The question is at which biaxial strain in the (0001) plane the band gap of SiO2 (P3_121) reaches 5.70 eV, within 0.01 eV. I approached it with PBEsol calculations in VASP. Please keep in mind that only 0, +0.75, +1.5 and +2.25 % can be computed. Intermediate settings are not accessible.

At +0.75 %, the calculation gives 5.66 eV.

That is too low, and a single run does not show which way to go, so the next run was at +2.25 %. It gave 5.59 eV.

Linearly, the target would be reached at about −0.11 %. The nearest setting available is 0 %, and it yields 5.70 eV.

The result is within the tolerance, which ends the search after three runs.